## Pressure required for a target mean nearest-neighbour distance in Si2GeO6 (C222)

At which pressure does the mean nearest-neighbour distance of Si2GeO6 (C222) come to 1.599 Å, within 0.002 Å? Calculations with rigid-ion Morse in LAMMPS 22 Jul 2025 are used to answer this. No runs can be made at settings other than 0, 2.5, 5, 7.5 and 10 GPa.

Starting at 0 GPa, the result is 1.615 Å. So far the result is too high. It is known that pressure usually brings the atoms closer together. This points to 2.5 GPa as the next setting, and it gives 1.607 Å. Fitting a straight line to the last two results puts the target near 5.0 GPa. The run is made at 5 GPa, the nearest available setting, giving 1.599 Å. The value falls inside the tolerance, which ends the search.